## Finding the biaxial strain in the (0001) plane at which Mo2TeSe2S (P3m1) reaches the wanted band gap

Using WC in PySCF, I looked for the biaxial strain in the (0001) plane that brings the band gap of Mo2TeSe2S (P3m1) to 0.30 eV, to within 0.01 eV. Before these calculations, the structures had been relaxed with rev-vdW-DF2. Keep in mind that we can run it at 0, +0.5, +1 and +1.5 %, and at no other setting.

The first run, at 0 %, gave 0.56 eV.

The first run was at one end of the available settings, and its result came out too high. That leaves only the settings on one side, so the next run used +0.5 %, which gives 0.47 eV.

A straight line through the last two runs reaches the target at about +1.44 %. The nearest setting available is +1.5 %, which gave 0.30 eV.

That meets the target within the tolerance, so there was no need to go further. In all, the search used three runs.